We search for the biaxial strain in the (010) plane that brings the strain normal to the plane of TaWMo4P6 (Pmm2) to 0.747 % ± 0.100 %. All runs use PBEsol in VASP 6.6.1. Only the settings -1.6, -0.8, +0.8 and +1.6 % can be used.

A first calculation at -0.8 % yields 0.529 %. The last result is too low, and a crystal that is stretched in a plane usually gets thinner across it. The next setting is -1.6 %. It yields 1.069 %. Between -1.6 % and -0.8 % there is no further setting to try. Their results enclose 0.747 %, yet neither is within the tolerance. The closer one is -0.8 %, at 0.529 %. A linear estimate places the target near -1.12 %.